Using PBE+D3(BJ) in VASP, we looked for the pressure at which the mean nearest-neighbour distance of SnSe2 (CdI2 type) comes to 2.7059 Å, allowing a deviation of 0.0010 Å. Calculations are available only at 0, 1, 2 and 4 GPa, so the answer is limited to these settings.

The first run, at 0 GPa, gives 2.7314 Å.

So far the result is too high. Because pressure usually brings the atoms closer together, the search continued with 1 GPa and obtained 2.7239 Å.

The last two runs, joined by a straight line, suggest roughly 3.4 GPa, and the nearest setting we could use, 4 GPa, yields 2.7055 Å.

With this the target of 2.7059 Å is met within the tolerance, and the search is complete.